The task is to find the share of Ge replaced by Pb that gives GeTe (R3m) a lattice parameter a of 4.559 Å, to within 0.020 Å. The runs use PET-OMAD-S in UPET. Calculations are available only at the following settings: 0, 25, 50, 75 and 100 %.

The first run, at 0 %, gives 4.152 Å. The opening run took the outermost setting and fell short of the target. This leaves a single direction open. Moving to 25 % gives 4.265 Å. Drawing a straight line through the last two results puts the target near 90 %. At the nearest setting, 100 %, the result is 4.554 Å. With this value inside the tolerance, no further runs are needed.